We look for a crystal with a surface energy of 1.280 J/m², allowing 0.070 J/m². There are 10 candidates, all films that contain chromium. The calculations use MACE-MPA-0 in MACE, one candidate at a time.

Earlier calculations give the mean nearest-neighbour distance of each candidate. The table lists them.

| candidate | crystal structure | film | mean nearest-neighbour distance (Å) |
|---|---|---|---|
| CrMo3C2N2(11-20) | P-3m1 | 7.1 Å | 2.036 |
| TaCrO4(110) | I4_1md | 7.0 Å | 1.925 |
| Cr2MoSi6(001) | C222 | 19.3 Å | 2.470 |
| MnCrTe2(11-20) | R3m | 4.4 Å | 2.706 |
| CrTe(10-10) | NiAs type | 7.2 Å | 2.823 |
| CrFeAs(100) | P4/nmm | 3.6 Å | 2.420 |
| KCrS2(11-20) | R-3m | 7.2 Å | 2.522 |
| YCrO3(100) | Pnma | 8.4 Å | 2.024 |
| CrMoSiGe(001) | P2_1 | 14.5 Å | 2.451 |
| CrAgTe2(11-20) | R3m | 8.2 Å | 2.688 |

For films that contain chromium, those with a larger mean nearest-neighbour distance mostly have a lower surface energy. This guides the choice.

YCrO3(100) is calculated first. Its surface energy is 1.449 J/m². The value is too high. A larger mean nearest-neighbour distance should help, so we try CrMo3C2N2(11-20) (2.036 Å). It gives 2.184 J/m². The result for CrMo3C2N2(11-20) moved away from the target. This goes against the rule of thumb. So the mean nearest-neighbour distance is not all that counts. The search goes on. To bring the value down toward the target, a crystal with a larger mean nearest-neighbour distance is chosen next: CrFeAs(100), at 2.420 Å, which gives 1.228 J/m². This is the crystal we were looking for.